**Finding the share of In replaced by Al that sets the formation energy of GaIn2Se2S (Cm)**

At which share of In replaced by Al does the formation energy of GaIn2Se2S (Cm) reach -0.6636 eV/atom, within 0.0080 eV/atom? We answer this with PBE+D3(BJ) calculations in SIESTA. We can only run the calculations at 0, 25, 50, 75 and 100 %.

First run: 25 %, giving -0.6105 eV/atom. This is too high. One run does not show which way to go, so we try 50 %. It gives -0.6626 eV/atom. The result meets the tolerance. We stop here.